Among 11 crystals that contain sulfur, I look for one whose longitudinal speed of sound is 4.07 km/s within 0.06 km/s. Each candidate gets its own MACE-MPA-0 calculation in MACE 0.3.16.

From earlier calculations I already have the mean nearest-neighbour distance for every candidate:

```
candidate      structure  mean nearest-neighbour distance (Å)
CdHgTeS            P-4m2                                 2.69
Zn2PbS3            P-3m1                                 2.63
NbS               I4_1md                                 2.51
Li2Al2SeS3            C2                                 2.34
MnCd3S4             Pmm2                                 2.50
BaTiS3               R3m                                 2.51
Be2CdHgS4           P3m1                                 2.23
BeCdSeS             P3m1                                 2.31
Mg2ZnCdS2O2           Pm                                 2.13
Mg3Zn3TeSe3S2         Pm                                 2.48
Ge4Te3S            Pm-3m                                 2.94
```

In earlier results for crystals that contain sulfur, the longitudinal speed of sound mostly went down when the mean nearest-neighbour distance went up. This guides the search.

First I calculate Mg2ZnCdS2O2 and get 5.35 km/s.

Above the target. A crystal with a larger mean nearest-neighbour distance comes next, Li2Al2SeS3 with 2.34 Å, giving 5.52 km/s.

With Li2Al2SeS3 the result went the wrong way, which shows that the mean nearest-neighbour distance is not the only factor. I carry on. Since the result is too high, we moved to a larger mean nearest-neighbour distance and calculated Zn2PbS3 (2.63 Å), obtaining 4.09 km/s.

This is the crystal I was looking for, so the search ends here.